# Which biaxial strain in the (0001) plane gives Ni4Pt (R-3m) the mean nearest-neighbour distance we want?

We want to know at which biaxial strain in the (0001) plane the mean nearest-neighbour distance of Ni4Pt (R-3m) comes to 2.4860 Å, allowing 0.0007 Å either way. PET-OMat-S calculations in UPET 0.3.1 will tell us. Keep in mind that runs exist for -2, -1, 0, +1 and +2 % only.

The first run, at 0 %, gives 2.4897 Å. We move to -2 %, since the value so far is too high and stretching a crystal usually moves its atoms apart. This run gives 2.4820 Å. The linear estimate from the last two runs is about -1.0 %. Of the available settings, -1 % is nearest. It gives 2.4856 Å. We are within the tolerance now, so the search stops here after three runs.